This section looks for the strain along [11-20] under uniaxial stress at which MgZnO2 (R-3m) has a uniaxial stress of 1.2 GPa. A deviation of 0.2 GPa is allowed. The calculations use PBEsol in VASP. Results can be computed for -1, -0.5, +0.5 and +1 %, but not for any other setting.

The first calculation is at -0.5 %. The result is -1.3 GPa.

So far the result is too low. Since more stretching needs more tensile stress, the next setting should be +1 %. The run with +1 % gives 2.4 GPa.

I drew a straight line through the last two results. It meets the target at about +0.51 %. The nearest setting is +0.5 %, which gives 1.2 GPa.

The result matches 1.2 GPa within the tolerance. So the search stops after three runs.

All runs are collected in the following table. They appear in the order in which they were done.

```
strain (%)  uniaxial stress (GPa)
-0.5                         -1.3
1                             2.4
0.5                           1.2
```